Which of 13 crystals that contain potassium has a refractive index of 1.87, within 0.02? The refractive index is calculated with PBEsol in Quantum ESPRESSO 7.5, one candidate at a time.

The table lists the band gap of each candidate from earlier calculations.

| candidate | structure | band gap (eV) |
|---|---|---|
| CsKH2F4 | I422 | 6.5 |
| KIO3 | R3m | 2.1 |
| CsKSiF6 | F-43m | 7.2 |
| CsKSnF6 | P3m1 | 5.5 |
| K3AgBr4 | Pm-3m | 1.3 |
| CsKNaYCl6 | F-43m | 5.0 |
| RbKS3 | Cmc2_1 | 1.3 |
| K4HF3 | Pm-3m | 4.1 |
| K4SnS4 | P-43m | 1.9 |
| K2PtBr4 | P4/mmm | 1.4 |
| K3NaI4 | Pm-3m | 3.5 |
| K2PdF4 | P4/mmm | 1.3 |
| K2TeCl6 | Fm-3m | 2.4 |

For crystals that contain potassium, band gap and refractive index mostly move in opposite directions in earlier results. A larger band gap thus points to a lower refractive index. This rule is limited to crystals that contain potassium.

First comes K4HF3. The calculated refractive index is 1.49. Too low. Next comes K3AgBr4, whose band gap is smaller at 1.3 eV. Its result is 1.86. Its result lies within the tolerance of the target value, 1.87. This crystal is the one sought.